## Finding a suitable Young's modulus among crystals of space group Pm

In this example we search 13 crystals of space group Pm for one with a Young's modulus of 34.4 GPa, within 2.0 GPa. Each candidate's Young's modulus is calculated in turn with SevenNet-0+D3(BJ) in SevenNet.

Earlier calculations provide the following values of the mean nearest-neighbour distance for the candidates.

```
candidate,mean nearest-neighbour distance (Å)
Al4SnPbO8,1.84
HfTiBrN2Cl,2.21
SiGeSn2O8,1.91
ScBi2SbTe4Se2,2.89
Sb8Se3S9,2.60
Sb4SeS3I4,2.75
GaIn3Se4,2.59
Ga8As3P5,2.37
MgCd2HgTe4,2.80
Hf2Ti2Br3N4Cl,2.22
In8As3P5,2.56
Al8As3P5,2.38
CdHg5Se5S,2.61
```

A helpful pattern from earlier results on crystals of space group Pm is that a larger mean nearest-neighbour distance usually comes with a lower Young's modulus. We follow it when choosing.

The search starts with Hf2Ti2Br3N4Cl, for which we obtain 62.2 GPa. That is too high, so we pick a crystal with a larger mean nearest-neighbour distance: Ga8As3P5, whose mean nearest-neighbour distance is 2.37 Å. It gives 78.4 GPa. This time the rule of thumb fails: Ga8As3P5 is further from the target than before. So mean nearest-neighbour distance is not all that counts, and we keep going. We are above the target, so we go to GaIn3Se4, whose mean nearest-neighbour distance is larger at 2.59 Å. This gives 34.3 GPa. That is close enough to the target of 34.4 GPa, so the search ends with this crystal.